The band gap of 11 crystals that contain nitrogen is calculated one by one with r2SCAN in GPAW 26.7.0 until one comes within 0.100 eV of 0.781 eV. The calculations start from structures that had been relaxed beforehand with PBE. For every candidate, the mean atomic mass is known in advance. The values are as follows.

```
candidate	structure	mean atomic mass (u)
ScIn3N4	P-43m	55.68
YAl3B2N6	P3m1	22.96
Sc2AlGaN4	Cm	30.33
TaNb5N6	P-6m2	60.79
VN	rock salt	32.47
Y2ScAlN4	Pmm2	38.22
AlGaB2N4	P3m1	21.79
Y2AlGaN4	Pmm2	41.32
Cs2Zn3TeN2	P6/mmm	77.20
B5P3N2	Imm2	17.50
TaVN	P3m1	81.97
```

Since earlier results for crystals that contain nitrogen show that those with a higher mean atomic mass mostly have a smaller band gap, the mean atomic mass of each candidate offered a guide to where its band gap would lie.

The first result is that of TaVN: 0.000 eV.

The result lies below the target. The next candidate therefore has a lower mean atomic mass: Cs2Zn3TeN2, at 77.20 u, which gives 0.700 eV.

With this, the search has found the crystal it was looking for after two runs.